This search looks for a crystal among 15 crystals of space group Cmcm whose density of states near the Fermi level comes to 0.268 states/eV per atom, to within 0.020 states/eV per atom. Each is calculated in turn with LDA in CP2K. For each candidate, mean nearest-neighbour distance is already known from earlier calculations:

```
candidate  mean nearest-neighbour distance (Å)
AlMoB                                   2.1333
ZrSi                                    2.5605
ZrNi                                    2.5804
CoSnH3                                  1.4821
CaGe                                    2.8011
SiH4                                    1.0331
CrHSe2                                  2.1072
NiP                                     2.2540
NiB                                     1.9114
TiHS2                                   1.9912
NiSnH3                                  1.4403
CoHSe2                                  2.0358
SnH4                                    1.1053
AlSb                                    2.7551
YMgGe                                   2.8245
```

Guide for the selection: in earlier results for crystals of space group Cmcm, mean nearest-neighbour distances and densities of states near the Fermi level mostly rise together.

Starting with ZrNi, the density of states near the Fermi level comes out as 0.700 states/eV per atom. Result too high. Next candidate SiH4, mean nearest-neighbour distance 1.0331 Å, smaller than before. Result 0.124 states/eV per atom. The last two points, joined by a straight line, reach the target at mean nearest-neighbour distance ≈ 1.4199 Å. Next NiSnH3 (1.4403 Å): 0.113 states/eV per atom. The result for NiSnH3 moved away from the target, against the rule of thumb. Mean nearest-neighbour distance is not all that counts. Result too low. Next candidate TiHS2, mean nearest-neighbour distance 1.9912 Å, larger than before. Result 0.367 states/eV per atom. A straight line through the last two results puts the target at a mean nearest-neighbour distance of about 1.7765 Å. Closest remaining: NiB (1.9114 Å), giving 0.274 states/eV per atom. That matches the target of 0.268 states/eV per atom, so this crystal is the answer. Search closed after five runs.